This search looks for a crystal with a volume per atom of 14.03 Å³, within 0.70 Å³, among 12 crystals of three elements. Each candidate is calculated separately with PBEsol as implemented in VASP 6.6.1.

The candidates and their known mean atomic mass are listed below.

```
candidate  structure  mean atomic mass (u)
NbCr5C6         Pmmm                 35.41
InCu3O2         Cmce                 56.24
LaGa2Pt3      P6/mmm                143.93
Cd6TeS5         P3m1                 80.20
CoNiPt2           Cm                126.95
GaAgTe2         Ima2                108.20
TaNiSi2       P4/mmm                 73.95
CsHgSb      P6_3/mmc                151.75
InCuF4          C2/m                 42.39
CdPbSe2       Pmn2_1                119.39
Zr2HfN3        P-6m2                 67.16
CdSiN2          P3m1                 42.13
```

Earlier results show that for crystals of three elements the volume per atom is mostly larger when the mean atomic mass is higher. The choice of candidates follows this trend.

Starting with NbCr5C6, the calculated volume per atom is 8.77 Å³. With the value too low, the next choice is InCu3O2, whose mean atomic mass of 56.24 u is higher. The calculation gives 15.55 Å³. The last two results, taken on a straight line, reach the target at a mean atomic mass of approximately 51.57 u. The candidate closest to this value is InCuF4 (42.39 u), for which the result is 13.97 Å³. This meets the target within the tolerance, and the crystal sought is thus identified.